Which of 14 single layers has an in-plane Young's modulus of 24.4 N/m, within 2.0 N/m? The in-plane Young's modulus is calculated for one candidate at a time with CHGNet 0.3.0 in the chgnet package.

The table below gives the mean nearest-neighbour distance of each candidate, taken from earlier calculations.

| candidate | mean nearest-neighbour distance (Å) |
|---|---|
| FeCl3 | 2.4100 |
| Nb2Se3S | 2.5539 |
| Bi2Se3 | 2.9222 |
| RbF | 2.8125 |
| Hf2Te3Se | 2.7703 |
| GaS | 2.3563 |
| Bi2Te3 | 3.0801 |
| SnTeS | 2.7538 |
| CsF | 2.9465 |
| LiBr | 2.5380 |
| PbTe | 3.1751 |
| WSeS | 2.4592 |
| SnO2 | 2.1258 |
| HfSeS | 2.5907 |

Earlier results for single layers show that a larger mean nearest-neighbour distance mostly goes with a lower in-plane Young's modulus. This guides the choice among the candidates.

1. First comes Hf2Te3Se, with an in-plane Young's modulus of 15.3 N/m.
2. The result is below the target, so a crystal with a smaller mean nearest-neighbour distance comes next. This is HfSeS, with 2.5907 Å. Its result is 24.1 N/m.

This is the crystal that was sought. The search ends.